Screening films that contain phosphorus for a target ionisation energy

We sought, among 13 films that contain phosphorus, a crystal with an ionisation energy of 6.24 eV to within 0.06 eV. Candidates were calculated one after another with HSE06@PBE using GPAW. All structures used here were relaxed beforehand with PBEsol.

The band gap of each candidate, known from earlier calculations, is listed in the following table.

| candidate | crystal structure | film | band gap (eV) |
|---|---|---|---|
| AlGaSbP(11-20) | – | 8 Å, Sb at the surface | 0.66 |
| Al2GaInP4(010) | Cm | 7.9 Å | 2.08 |
| NaLaCd4P4(100) | P2/m | 21.0 Å | 1.55 |
| AlGa5P6(010) | Cm | 17.3 Å | 1.71 |
| GaIn3As2P2(010) | Cm | 6.2 Å | 1.01 |
| CdGeP2(110) | I-42d | 8.1 Å | 1.51 |
| In3AsP2(100) | I-4m2 | 8.4 Å | 1.72 |
| AlGa2P3(100) | I-4m2 | 7.7 Å | 2.00 |
| AlP(10-10) | wurtzite | 6.7 Å | 2.59 |
| Al2InAsP2(11-20) | P3m1 | 6.0 Å | 1.11 |
| Al6SbAs3P2(10-10) | P31m | 12.0 Å | 2.20 |
| Al2AsP(010) | Pmc2_1 | 13.6 Å | 2.05 |
| Cd2PI(11-20) | R3m | 6.5 Å | 2.36 |

Earlier results for films that contain phosphorus show that those with a larger band gap mostly have a higher ionisation energy. This trend was used to guide the choice among the candidates.

For Al2GaInP4(010), the first candidate, the calculation yields 5.99 eV.

The value lies below the target. The next candidate, Cd2PI(11-20), has a larger band gap of 2.36 eV and gives 5.88 eV.

The outcome for Cd2PI(11-20) does not follow the rule of thumb, suggesting that the band gap accounts for only part of the variation. To raise the result, we selected a crystal with a larger band gap: AlP(10-10), at 2.59 eV. Its calculation yields 6.24 eV.

As this value matches the target within the tolerance, the search ends with this crystal, after three runs in total.